## Finding the biaxial strain in the (100) plane that gives Sc2TeS2 (Immm) a chosen band gap

Our question concerns Sc2TeS2 (Immm): which biaxial strain in the (100) plane yields a band gap of 1.60 eV within 0.01 eV? We proceed by running HSE06 calculations in VASP 6.6.1. We take the structures as relaxed with r2SCAN, a separate method from the one behind the tabulated values. Since calculations could be done at 0, +1.5, +3 and +4.5 % only, the question must be answered among these values.

We begin at +1.5 % and obtain 1.54 eV. We are below the target, but one result is not enough to fix the direction. A run at +4.5 % gives 1.41 eV. From a straight line through the two latest points, the target should lie at roughly +0.1 %. A run at 0 %, the nearest setting to this, yields 1.60 eV. We have thus reached 1.60 eV within the tolerance, and the search finishes here.

Here, in the order they were made, are all the runs discussed above.

```
strain (%),band gap (eV)
1.5,1.54
4.5,1.41
0,1.60
```